Searching among crystals of two elements for a given volume per atom

Our goal is a crystal with a volume per atom of 28.7 Å³, within 0.8 Å³, among 12 crystals of two elements. With PBE+MBD in VASP, we calculate one candidate at a time until we find one.

To guide the choice, the table below lists the mean atomic mass of each candidate, which is already known.

| candidate | structure | mean atomic mass (u) |
|---|---|---|
| BN | zinc blende | 12.41 |
| ZnS | wurtzite | 48.72 |
| MgS | rock salt | 28.18 |
| InAs | zinc blende | 94.87 |
| CoO | WC type | 37.47 |
| SiC | P6_3mc | 20.05 |
| BeTe | zinc blende | 68.31 |
| AlCl | rock salt | 31.22 |
| HgTe | zinc blende | 164.09 |
| ZnS | zinc blende | 48.72 |
| PtS2 | CdI2 type | 86.40 |
| Mg3Sb2 | P-3m1 | 63.29 |

We can guide the search with a trend seen in earlier results for crystals of two elements: where the mean atomic mass is higher, the volume per atom is mostly larger as well. The first candidate is HgTe, and the calculation gives 35.9 Å³. Since we are above the target, the next candidate should have a lower mean atomic mass. We choose InAs, whose mean atomic mass is 94.87 u, and get 28.8 Å³. This crystal is therefore the one we were looking for, and the search ends here.